# Films with (100) faces that contain molybdenum: locating a target density of states near the Fermi level

Given 12 films with (100) faces that contain molybdenum, we look for one whose density of states near the Fermi level equals 2.01 states/eV per atom within 0.03 states/eV per atom, calculating candidates one by one with PBE in VASP.

Earlier calculations give the following values of mean nearest-neighbour distance for the candidates.

```
candidate      crystal structure                     film  mean nearest-neighbour distance (Å)
CoMo2S4(100)                C2/m                   11.3 Å                                 2.28
TiMo3CN(100)                Imm2                    4.3 Å                                 2.10
CoNiCuMo(100)              I-4m2                    7.2 Å                                 2.45
WMoN2(100)                  Pnnm                    4.9 Å                                 2.08
CrMoO4(100)                 Cmmm                    6.5 Å                                 1.87
VPt4Mo(100)                 C2/m                    4.2 Å                                 2.73
WMoSi4(100)                 C2/m                    4.1 Å                                 2.52
TiMoN(100)                 I-4m2                    8.5 Å                                 2.05
Ta2NbMo3(100)                  –  10 Å, Nb at the surface                                 2.70
TaMo(100)                   Cmmm                    8.1 Å                                 2.68
W2MoSi6(100)                C2/m                    7.9 Å                                 2.55
NbW2Mo2(100)                C2/m                   19.6 Å                                 2.69
```

The choice is guided by a trend seen in earlier results for films with (100) faces that contain molybdenum: a larger mean nearest-neighbour distance mostly comes with a higher density of states near the Fermi level.

We begin with WMoSi4(100) and obtain 0.77 states/eV per atom.

This is too low, so a crystal with a larger mean nearest-neighbour distance is tried next: VPt4Mo(100), whose mean nearest-neighbour distance is 2.73 Å. It gives 1.99 states/eV per atom.

This is the required crystal. The search took two runs.